We look for the strain along [11-20] under uniaxial stress at which TiVN2 (R-3m) has a Sommerfeld coefficient of 2.330 mJ/(K²·mol of atoms). A result within 0.010 mJ/(K²·mol of atoms) of this counts as a match. All runs use PBEsol+DMFT in w2dynamics 1.1.5 on the bands of Quantum ESPRESSO 7.5. The atomic positions and cell shapes come from an earlier relaxation with r2SCAN. DMFT describes the paramagnet at 600 K. Only the following settings are open to us for calculations: -2.4, -1.2, 0, +1.2 and +2.4 %. Any answer must come from one of these.

The first run, at 0 %, gives 2.158 mJ/(K²·mol of atoms). The result is lower than we want, but one run cannot tell us the direction to take. We therefore make a second run at +1.2 %, which gives 2.218 mJ/(K²·mol of atoms). The last two runs define a straight line, and that line reaches the target near +3.4 %. The closest setting on offer is +2.4 %. It gives 2.326 mJ/(K²·mol of atoms). This is close enough to the target of 2.330 mJ/(K²·mol of atoms), so the search ends after three runs.